Finding the biaxial strain in the (0001) plane that gives CaH2O2 (P-3m1) a set birefringence

VASP calculations with PBE+D3(BJ) guide the search. The target is a birefringence of -0.058 for CaH2O2 (P-3m1), within 0.001. We vary the biaxial strain in the (0001) plane. Only a fixed set of settings is available: -1.5, -0.75, +0.75 and +1.5 %.

At -0.75 % the calculation gives -0.062. This is below the target. We do not yet know the direction, so a second run at +1.5 % follows. It yields -0.076.

Fit a straight line to the last two points. It predicts the target at about -1.39 %. At -1.5 %, the nearest setting, we obtain -0.058. This is close enough. We end the search here.